**Tuning the transverse strain of Al2GaAs2P (P3m1) by changing the strain along [0001] under uniaxial stress**

For Al2GaAs2P (P3m1), we looked for the strain along [0001] under uniaxial stress at which the transverse strain was 0.24 %, give or take 0.02 %. We ran GFN1-xTB in tblite at one setting after another. We could only run calculations at -1, -0.5, +0.5 and +1 %, so we limited the search to these settings.

We began with a run at +0.5 %, which gave -0.11 %.

At this point the value was too low. We knew that a crystal that is stretched in one direction usually shrinks across it, so we chose -0.5 % as the next setting, on the side that this pointed to. It gave 0.12 %.

A straight line through the last two runs reached the target at about -1.02 %. The nearest setting available was -1 %, which gave 0.24 %.

This result was within the tolerance. At -1 %, the value was 0.24 %, close enough to 0.24 %, after three runs.